The bulk modulus of crystals that contain gold and the search for a set value

Among 13 crystals that contain gold, we look for a bulk modulus of 140.38 GPa. A deviation of up to 5.00 GPa is accepted. Candidates are calculated one by one with PET-OMat-S, using UPET 0.3.1. Each candidate's volume per atom has been calculated before. The values are listed below.

| candidate | structure | volume per atom (Å³) |
|---|---|---|
| Ni3Au2Sn2 | C2/m | 17.36 |
| In4AuPd | P4/mmm | 23.59 |
| InAgAu2Sn4 | P2/m | 25.85 |
| InCuAu2 | I4/mmm | 17.41 |
| GaAuTe2 | R3m | 31.90 |
| Hf4ZnAu | C2/m | 20.20 |
| NiAu4 | Im-3m | 19.45 |
| Cs2LuAuI6 | P4/mmm | 46.89 |
| ScAlCdAu | F-43m | 19.10 |
| Ag2Au2Pt | P2/c | 17.22 |
| AlGaAu2O4 | R-3m | 11.98 |
| AuPd3 | Cu3Au type | 15.92 |
| InNi2Au | P4/mmm | 14.78 |

Earlier results for crystals that contain gold give a useful rule. A larger volume per atom mostly comes with a lower bulk modulus. So the volume per atom guides the choice.

We calculate Cs2LuAuI6 first. It gives 10.98 GPa. The result is below the target. Next: a crystal with a smaller volume per atom, namely Hf4ZnAu (20.20 Å³). Result: 116.75 GPa. A straight line through the last two results puts the target at a volume per atom of about 14.24 Å³. Of the remaining candidates, InNi2Au comes nearest (14.78 Å³). It gives 142.62 GPa. This crystal meets the target of 140.38 GPa. The search ends after three runs.